Target: density of 10.1 g/cm³ (tolerance 0.3 g/cm³). Candidates: 12 crystals of three elements. Method: PBEsol, VASP 6.6.1, one candidate per run.

Each candidate is listed with its known mean atomic mass.

| candidate | structure | mean atomic mass (u) |
|---|---|---|
| CoAu2Sn | P4mm | 143 |
| ZnP2O6 | Cc | 25 |
| K3MoBr6 | Fm-3m | 69 |
| Fe3Ni2Pt | C2/m | 80 |
| Cu6Br3N | Fm-3m | 63 |
| ZrTiO4 | Pmma | 34 |
| MoSiGe | F222 | 66 |
| Ag3AsS4 | Pmn2_1 | 66 |
| ZnBe3Se4 | P3m1 | 51 |
| MgHg2Te3 | P3m1 | 135 |
| CuBiO2 | P4mm | 76 |
| TiAl3C3 | P6_3/mmc | 24 |

The choice of the next candidate follows a trend seen in earlier results for crystals of three elements: a higher mean atomic mass mostly comes with a higher density.

For Fe3Ni2Pt, the first candidate, the calculation gives 11.4 g/cm³. Above target. A candidate with a lower mean atomic mass is taken: Ag3AsS4, mean atomic mass = 66 u, giving 5.0 g/cm³. Linear estimate from the last two results: mean atomic mass ≈ 77 u. Nearest remaining candidate: CuBiO2 (76 u), result 9.0 g/cm³. The search ended without a match. Based on the results so far and the rule that guided the search, the wanted crystal should have a mean atomic mass between 76 u and 80 u. None of the untried candidates lies in that range. The closest result was that of CuBiO2, at 9.0 g/cm³.